# Finding the pressure that gives Ba2NbBiO6 (P4/mmm) a chosen density

I wanted to know at which pressure the density of Ba2NbBiO6 (P4/mmm) reaches 7.37 g/cm³, within 0.03 g/cm³. I answered this with calculations using r2SCAN in the unnamed code. Only the settings 0, 2.5, 5, 7.5 and 10 GPa are open to calculation here.

My first run was at 7.5 GPa, and the result is 7.45 g/cm³. So far the value is too high. Since pressure raises the density, I moved to 2.5 GPa, which gives 7.20 g/cm³.

The linear estimate from the last two runs is about 5.9 GPa. I used 5 GPa, the nearest setting available, and it gives 7.32 g/cm³. The target of 7.37 g/cm³ lies between the results for 5 GPa and 7.5 GPa, two neighbouring settings, but neither result is within the tolerance. The closer of the two is 5 GPa, with 7.32 g/cm³. A straight line between the two results reaches 7.37 g/cm³ at about 6.0 GPa.